## Finding the share of Ge replaced by Sb that gives SiGe2Sn (P-4m2) a desired lattice parameter c

Suppose we need the lattice parameter c of SiGe2Sn (P-4m2) to be 5.89 Å, within 0.01 Å. Calculations with GFN1-xTB in tblite tell us which share of Ge replaced by Sb achieves this. Calculations are available only at the following settings: 0, 6.25, 12.5 and 25 %.

The search opens with a run at 12.5 %, which gives 5.91 Å. The value is above the target, but a single run does not show the direction, so we try 25 % next and obtain 6.03 Å. Going in the opposite direction, to 0 %, gives 5.80 Å, since the last step had led away from the target. With the target enclosed by the results at 0 % and 12.5 %, we choose 6.25 % between them and obtain 5.89 Å. That is close enough to the target of 5.89 Å, and the search stops.